Density across crystals that contain selenium: looking for a match

Using PBE in VASP, I compute the density of one candidate after another among 12 crystals that contain selenium until one is at 4.97 g/cm³ to within 0.10 g/cm³. The table below gives the mean atomic mass of each candidate, which I already had.

```
candidate	mean atomic mass (u)
GaPtSe3 (cubic perovskite)	100
CaTi3Se4 (P-43m)	62
In2SbSe3 (P6/mmm)	98
ZrWSe3 (R-3m)	102
WMoSe3 (cubic perovskite)	103
GaInSe (P6_3/mmc)	88
Mg7Se (P-3m1)	31
CdSe4 (I4/mmm)	86
Te2Se (Pn-3m)	111
AsSe4 (I-43m)	78
Sc2Si3Se (P6/mmm)	42
Mg3CdSe4 (P2_1)	63
```

From what I have seen before for crystals that contain selenium, the mean atomic mass and the density tend to rise together. I pick candidates on that basis.

The first candidate is CaTi3Se4, and its density comes out as 3.77 g/cm³.

The result is below the target, so I picked AsSe4, with a higher mean atomic mass of 78 u. Result: 4.90 g/cm³.

That matches 4.97 g/cm³ within tolerance, so I have my crystal.